Calculations with PBEsol in the unnamed code locate the biaxial strain in the (001) plane at which the strain normal to the plane of ZrHfTi2O8 (C222) comes to 1.01 %, accepting a deviation of 0.20 %. We compute this quantity only at -1.5, -0.75, +0.75 and +1.5 %.

Starting at +1.5 %, we obtain a value of −1.76 %. With the current value too low, we turn to +0.75 %, because a crystal that is stretched in a plane usually gets thinner across it. This run yields −0.86 %. A straight line through the last two runs reaches the target at about −0.81 %. The nearest available setting, −0.75 %, gives 0.92 %. This result lies within the tolerance, and the search ends.